# Screening crystals of space group R3m for a target minimum direct gap

The question was which of these 11 crystals of space group R3m has a minimum direct gap of 1.2 eV, give or take 0.2 eV. I ran the candidates one by one with MS2 in GPAW 26.7.0. Before these runs, the structures were relaxed with a different method, r2SCAN.

These are the known mean atomic masses of the candidates:

```
candidate	mean atomic mass (u)
KGeI3	98
KClO3	25
AlGaAsP	51
CsGeI3	117
AlTlAsP	84
RbClO3	34
K4ZnAsP	47
AlInAsP	62
AlBN2	16
CsClO3	43
GeSiC2	31
```

I chose by mean atomic mass. In earlier results for crystals of space group R3m, crystals with a higher mean atomic mass mostly have a smaller minimum direct gap.

CsClO3 came first, with a result of 5.9 eV.

That is too high, so I picked a crystal with a higher mean atomic mass: CsGeI3, at 117 u. It gave 0.9 eV.

Too low. Next was KGeI3, with a lower mean atomic mass of 98 u. The result was 1.0 eV.

That matches 1.2 eV within the tolerance. This is the one. It took three runs.